Thickness of a film with (11-20) faces required for a given minimum direct gap of Zn4SeS3 (P3m1)

For Zn4SeS3 (P3m1), the thickness of a film with (11-20) faces was sought at which the minimum direct gap equals 2.98 eV to within 0.03 eV, using GPAW 26.7.0 with LDA. Of all conceivable settings, runs are possible only at 3.8, 5.7, 7.6 and 9.5 Å.

The search was started at 7.6 Å, where a value of 2.51 eV was obtained.

A value below the target was obtained, and one run alone gives no direction, so 5.7 Å was tried next, with the result 2.60 eV.

The last step went in the right direction but not far enough, so the next run was made further on, at 3.8 Å. It gave 2.98 eV.

The target of 2.98 eV is thereby met within the tolerance, and the search was stopped.

For reference, the runs described above are tabulated below in order of execution.

```
thickness (Å)  minimum direct gap (eV)
7.6                               2.51
5.7                               2.60
3.8                               2.98
```